To locate the thickness of a film with (110) faces giving a mean nearest-neighbour distance of 2.41 Å (within 0.01 Å) for Co (fcc), a series of PBE calculations was run in VASP. The grid of settings comprised 3.7, 6.2, 8.7 and 11.2 Å only.

At 3.7 Å, the initial calculation yielded 2.32 Å. Since the result from the extreme setting used first was too low, all remaining candidates lay on one side of it. The run with 6.2 Å followed and yielded 2.38 Å. Proceeding further in the same direction, to 8.7 Å, gave 2.39 Å. The change was in the right direction but insufficient. Continuing to 11.2 Å gave 2.41 Å. This agreed with the target of 2.41 Å within the tolerance, and no more runs were needed after four runs.